### Screening crystals of space group P6/mmm by maximum zone-centre phonon frequency without LO shift

Sought is a crystal among 10 crystals of space group P6/mmm whose maximum zone-centre phonon frequency without LO shift lies within 30 cm⁻¹ of 188 cm⁻¹. Calculations use LDA in CP2K 2026.2, one candidate after another.

Already available for every candidate is its mean atomic mass:

| candidate | mean atomic mass (u) |
|---|---|
| LaCu2 | 88.67 |
| KBi4IO6 | 91.49 |
| MoB2 | 39.19 |
| LaGe2 | 94.72 |
| SnSb | 120.23 |
| LaHg2 | 180.03 |
| VB2 | 24.19 |
| YB2 | 36.84 |
| LaGa2 | 92.79 |
| KZn9Co2 | 62.12 |

Earlier results for crystals of space group P6/mmm show that those with a higher mean atomic mass mostly have a lower maximum zone-centre phonon frequency without LO shift. This guides the choice of the next candidate.

The search begins with LaHg2, which gives 123 cm⁻¹. To bring the value up, SnSb is taken next, since its mean atomic mass is lower (120.23 u). The result is 131 cm⁻¹. That is too low, so a crystal with a lower mean atomic mass comes next: LaGa2, with a mean atomic mass of 92.79 u. It gives 251 cm⁻¹. Drawing a straight line through the last two results gives a mean atomic mass of about 107.20 u for the target. Next, then, is LaGe2 (94.72 u), with 191 cm⁻¹. The search therefore ends here, after four runs, with the crystal that reaches 188 cm⁻¹.